Which of 13 crystals with the cubic perovskite structure has a mean nearest-neighbour distance of 2.093 Å, within 0.040 Å? Calculations with r2SCAN in VASP 6.6.1 are run for one candidate at a time.

The following table gives the known mean atomic mass of each candidate.

```
candidate  mean atomic mass (u)
BaTiO3                     46.6
CsCdF3                     60.5
SrTiO3                     36.7
CsCdBr3                    97.0
RbHgF3                     68.6
MgHgF3                     56.4
CsSrH3                     44.7
KCaI3                      92.0
NaHgBr3                    92.7
LaTiO3                     47.0
TiPbSe3                    98.4
LiPbBr3                    90.8
RbBiO3                     68.5
```

The choice among candidates rests on a trend seen earlier for crystals with the cubic perovskite structure. There, a larger mean nearest-neighbour distance mostly accompanies a higher mean atomic mass.

LiPbBr3 is calculated first. The result is 3.190 Å. The value exceeds the target, so the search moves to a lower mean atomic mass. The next candidate, CsSrH3, has 44.7 u. It yields 2.635 Å. This result is too high. A crystal with a lower mean atomic mass is taken next. This is SrTiO3, with a mean atomic mass of 36.7 u, and it gives 2.119 Å. This is the crystal that was looked for. No further candidate needs to be examined.